This report tracks a search among 13 crystals of space group P-43m for a density of 2.5 g/cm³ within 0.2 g/cm³, using PET-MAD-S 1.6 in UPET 0.3.1, one candidate per run. The candidates and their known mean atomic masses are listed below.

| candidate | mean atomic mass (u) |
|---|---|
| Ti4PdPt3Si4 | 82.96 |
| Y4P2Te3 | 88.93 |
| Ga4SbP3 | 61.70 |
| Mg4CuAu3Sn4 | 102.21 |
| Ga4SbAs3 | 78.18 |
| Ga4Sb3As | 89.89 |
| Al4SbP3 | 40.33 |
| CdHg3Se4 | 128.76 |
| B4SbP3 | 32.24 |
| B4SbAs3 | 48.72 |
| Si7C | 26.08 |
| Ga4PN3 | 43.99 |
| Sc2Hg3Sb4 | 130.97 |

Earlier results for crystals of space group P-43m show that those with a higher mean atomic mass mostly have a higher density. This guides the choice.

Starting with B4SbP3, we obtain a density of 4.1 g/cm³. The result is above the target, so the next candidate has a lower mean atomic mass. Si7C, at 26.08 u, gives 2.5 g/cm³. This crystal fits the target within tolerance, so the search stops here.